This search looks for the biaxial strain in the (001) plane at which the volume per atom of Cs2ZnS2 (Ibam) equals 30.16 Å³, to within 0.10 Å³. All runs are done with LDA in GPAW 26.7.0. A run can be set up at 0, +1.5, +3 and +4.5 %, but not at any other setting.

The first run, at 0 %, gives 29.40 Å³.

The current result is too low, and stretching a crystal usually gives it more volume. The search therefore continues with +1.5 %, which gives 30.10 Å³. This is within the tolerance. The search is complete.